Calculations with PBE+D3(BJ) in VASP are used to determine the biaxial strain in the (001) plane at which the mean nearest-neighbour distance of TaVO5 (P2_1/m) equals 1.794 Å, within 0.001 Å. Runs can be performed at 0, +1.2, +2.4 and +3.6 %, and at no other setting.

At +3.6 %, the first run yields 1.807 Å. It is known that stretching a crystal usually moves its atoms apart. As the value was too high, the search moved to +2.4 %, and the result was 1.803 Å. From a straight line through the two latest runs, the target lies at about -0.3 %. The nearest setting available is 0 %. It gives 1.794 Å. This lies within the tolerance of the target value, and the search ends here.

The table below lists all runs described above, in the order in which they were made.

```
strain (%)  mean nearest-neighbour distance (Å)
3.6                                       1.807
2.4                                       1.803
0                                         1.794
```